Tuning the density of BiClO (P4/nmm) through the pressure

For BiClO (P4/nmm), the goal is a density of 8.362 g/cm³, with a tolerance of 0.030 g/cm³. The setting to vary is the pressure, and each run is an LDA calculation in GPAW 26.7.0. The available runs cover 0, 2, 4 and 6 GPa and nothing in between.

The first run, at 6 GPa, gives 8.731 g/cm³.

The value so far is too high. Since pressure raises the density, the next setting to try is 2 GPa, which gives 8.381 g/cm³. At 2 GPa, with 8.381 g/cm³, the target of 8.362 g/cm³ is met. The search took two runs.